Matching a target minimum direct gap within crystals of space group Fm-3m that contain oxygen

To find a crystal among 10 crystals of space group Fm-3m that contain oxygen with a minimum direct gap of 2.263 eV to within 0.060 eV, sequential PBEsol calculations were carried out in CP2K. Values of the volume per atom from earlier calculations were available for all candidates and are given below.

| candidate | volume per atom (Å³) |
|---|---|
| KLaTi2O6 | 11.80 |
| Sr2MgSO6 | 10.90 |
| TiSnPb2O6 | 13.21 |
| NaLaZr2O6 | 13.86 |
| Ba2ZrHfO6 | 14.63 |
| BaSrHf2O6 | 14.03 |
| Ca2MgSO6 | 10.10 |
| TiSiPb2O6 | 11.24 |
| Sr2InPO6 | 11.62 |
| TiGe2SnO6 | 12.38 |

Candidates were chosen according to earlier findings for crystals of space group Fm-3m that contain oxygen, in which a larger volume per atom mostly accompanied a larger minimum direct gap.

1. The calculation for BaSrHf2O6, the first candidate, yielded 3.596 eV.
2. As the result was too high, Sr2InPO6 followed, with a smaller volume per atom of 11.62 Å³. It gave 1.020 eV.
3. A straight line through the last two results placed the target at a volume per atom of about 12.78 Å³. Of the remaining candidates, TiGe2SnO6 came closest, with 12.38 Å³, and gave 1.786 eV.
4. From a straight line through the two latest results, the target was expected near a volume per atom of 12.85 Å³. We therefore calculated TiSnPb2O6, with 13.21 Å³, and obtained 2.289 eV.

The search among crystals ended here, as this candidate matched the target within the tolerance.